At which share of S replaced by Se does the lattice parameter a of BiSCl (Pnma) reach 7.3129 Å, within 0.0300 Å? We answer this with r2SCAN+D4 calculations in VASP. Keep in mind that runs are possible only at 0, 25, 50, 75 and 100 %.

We start at 0 % and obtain 7.8052 Å. With the first run at one end of the range giving too high a value, the search can only continue toward the other end. The next step is 50 %, which yields 7.3327 Å. Since this lies within the tolerance, we stop here.